Searching among crystals of space group P-6m2 for a chosen elastic constant C11

Out of 10 crystals of space group P-6m2, one is sought whose elastic constant C11 equals 272.54 GPa within 20.00 GPa. The elastic constant C11 is computed candidate by candidate with PET-MAD-S 1.6 in UPET.

The mean nearest-neighbour distance of every candidate is known from earlier calculations. The following table collects these values.

| candidate | mean nearest-neighbour distance (Å) |
|---|---|
| Ge2Pb | 2.5700 |
| HfPt4Ge | 2.6514 |
| Sc2TaNbN4 | 2.2035 |
| Zr7Nb2 | 2.9369 |
| TiAl2Ag | 2.7853 |
| Zr2W3N5 | 2.1909 |
| Y2BiP3 | 2.8673 |
| Ta2Nb3P5 | 2.5369 |
| Nb2SeS | 2.5538 |
| Na6BiSb | 3.1262 |

Earlier work on crystals of space group P-6m2 links the mean nearest-neighbour distance to the elastic constant C11 inversely. Where the mean nearest-neighbour distance is larger, the elastic constant C11 mostly falls. This guides the selection.

1. The search starts with Nb2SeS, which gives 203.76 GPa.
2. This result is too low. A crystal with a smaller mean nearest-neighbour distance is taken next. This is Ta2Nb3P5, with a mean nearest-neighbour distance of 2.5369 Å, and it gives 259.80 GPa.

This is the crystal that was looked for. No further candidate needs to be examined.